Which of 12 crystals that contain zirconium has a Young's modulus of 356 GPa, within 10 GPa? To answer this, PET-MAD-S 1.6 calculations in UPET 0.3.1 were run for one candidate at a time.

The formation energy of each candidate was known from earlier calculations and is listed below.

```
candidate	structure	formation energy (eV/atom)
ZrTaGe2	Pmmm	-0.30
Zr6CN5	C2/m	-1.86
Zr3HfSi4C8	Cm	-0.17
ZrTi2TaSi8	Amm2	-0.52
ZrTaNb2N4	P-6m2	-1.48
ZrHfH4	R-3m	-0.56
ZrTi4N5	Immm	-1.95
Zr2W3MoN6	Cm	-0.76
Zr2Mo2C3N	R-3m	-0.56
Zr4GeP7	Pm	-1.03
Zr2TiN3	P2/m	-1.93
ZrMo2N3	P6_3/mmc	-0.80
```

The search drew on earlier results for crystals that contain zirconium, in which a higher formation energy mostly coincided with a lower Young's modulus. The first calculation, for ZrTi4N5, returned 369 GPa. Too high. A higher formation energy was sought, and Zr6CN5, at -1.86 eV/atom, gave 350 GPa. This crystal met the target, so the search stopped here.